Calculations with PET-OMAD-S in UPET are used to find the share of N replaced by P at which the volume per atom of GaN (wurtzite) equals 19.04 Å³ to within 0.50 Å³. Within this work, runs are possible at 0, 25, 50, 75 and 100 % and at no other settings.

First, 50 % is tried, giving 15.49 Å³.

Since the value is too low and one run alone cannot show the direction, a second run follows at 75 %, giving 17.81 Å³.

The last two runs, joined by a straight line, place the target at about 88 %. At 100 %, the nearest setting to that, the result is 20.11 Å³.

The search ends without a match. Between 75 % and 100 %, which are neighbours among the available settings, the result passes the target of 19.04 Å³, yet both values stay outside the tolerance. Of the two, 100 % comes closest, at 20.11 Å³, and linear interpolation places the target near 88 %.